Locating a target band gap among crystals that contain zirconium

To find a crystal among 16 crystals that contain zirconium whose band gap is 1.97 eV, within 0.20 eV, we run G0W0@r2SCAN calculations in VASP 6.6.1 for one candidate at a time. The geometries used here come from an earlier relaxation with HSE06.

For each candidate, the mean atomic mass is known in advance, as listed here.

| candidate | structure | mean atomic mass (u) |
|---|---|---|
| ZrSnO4 | P-4m2 | 45.66 |
| Ca2ZrO4 | I4/mmm | 33.63 |
| ZrO2 | rutile | 41.07 |
| ZrO2 | P2_1/c | 41.07 |
| Zr2HfTiO8 | C222 | 44.73 |
| Ba4ZrHfTi2O12 | I4/mmm | 55.34 |
| BaZrAl2O6 | R32 | 37.85 |
| SrZrAl2O6 | R32 | 32.88 |
| ZrSnO4 | Pmmn | 45.66 |
| Zr2HfTiS4O4 | C2 | 50.09 |
| ZrTiO4 | I-4m2 | 33.85 |
| Zr2HfTiS8 | C222 | 55.44 |
| Li8ZrSnO8 | Amm2 | 21.86 |
| Zr2HfTiS6O2 | C2 | 52.76 |
| ZrSnO4 | I4_1md | 45.66 |
| Zr2SiGeO8 | I-4m2 | 34.26 |

The choice is guided by a trend seen in earlier results for crystals that contain zirconium: a higher mean atomic mass mostly comes with a smaller band gap.

For Ca2ZrO4, the first candidate, the result is 5.13 eV.

This is too high, so we turn to a crystal with a higher mean atomic mass: Zr2HfTiS6O2, with 52.76 u. It gives 1.89 eV.

It matches the target of 1.97 eV, and the search stops with this crystal.